This search looked for the share of S replaced by Se that brought the density of LuS (rock salt) to 9.35 g/cm³, within 0.03 g/cm³, using PBEsol calculations in the unnamed code. No runs were possible at settings other than 0, 25, 50, 75 and 100 %.

The starting point was 100 %, where the value came out as 9.86 g/cm³.

The value from the first run, made at the edge of the available settings, was too high. This left settings on one side only. 50 % came next and gave 9.54 g/cm³.

A linear estimate from the last two runs put the target at about 20 %, so the next run was at 25 %, the closest setting available. It gave 9.37 g/cm³.

That value was close enough to 9.35 g/cm³, and the search stopped there, having taken three runs.

The table below lists all runs described above, in the order in which they were made.

```
share replaced (%)  density (g/cm³)
100                            9.86
50                             9.54
25                             9.37
```